Calculations with LAK in VASP 6.6.1 determine the biaxial strain in the (110) plane at which the mean nearest-neighbour distance of ScNbSi2O8 (I-4m2) comes to 1.6869 Å, within 0.0007 Å. Runs are available only at -3.6, -2.4, -1.2 and 0 %.

The first run, at 0 %, gives 1.7010 Å.

So far the value was too high. The next setting, −1.2 %, lies on the side indicated by the fact that stretching a crystal usually moves its atoms apart. Its result was 1.6962 Å.

By a straight line through the two latest values, the target lies at about −3.5 %. At −3.6 %, the nearest setting, the result is 1.6867 Å.

The target of 1.6869 Å is met within the tolerance, and the search is complete.